Question: at which biaxial strain in the (001) plane does the effective electron mass of Hf3TiO8 (C222) reach 0.91 mₑ, within 0.01 mₑ? Calculations with LDA+U in SIESTA answer it. All calculations use structures relaxed earlier with PBE. Only the settings -1, 0, +1 and +2 % are available for runs.

The first run, at 0 %, gives 0.88 mₑ.

Too low. With one run the direction is unknown, so a second run is made at +1 %. It gives 0.91 mₑ. This matches the target of 0.91 mₑ within the tolerance, so the search ends after two runs.